Looking for the biaxial strain in the (10-10) plane that gives Al3CuIr (P3m1) the wanted volume per atom

We want the volume per atom of Al3CuIr (P3m1) at 15.064 Å³, within 0.050 Å³, and need the biaxial strain in the (10-10) plane that gets us there. Method: PET-MAD-S 1.6, program: UPET 0.3.1. The available settings are limited to -3.6, -2.4, -1.2 and 0 %, and the answer must be sought among these.

Starting point 0 %, result 15.204 Å³. The value so far is too high. Since stretching a crystal usually gives it more volume, the next run uses -2.4 %, which gives 14.727 Å³.

From a straight line through the two latest results, the target should be near -0.7 %. At -1.2 %, the closest option, the result is 14.960 Å³. No setting hits the target. -1.2 % and 0 % are neighbours and their results bracket 15.064 Å³, yet both miss the tolerance. Best of the two is -1.2 % with 14.960 Å³. Interpolating linearly, the target would be reached at about -0.7 %.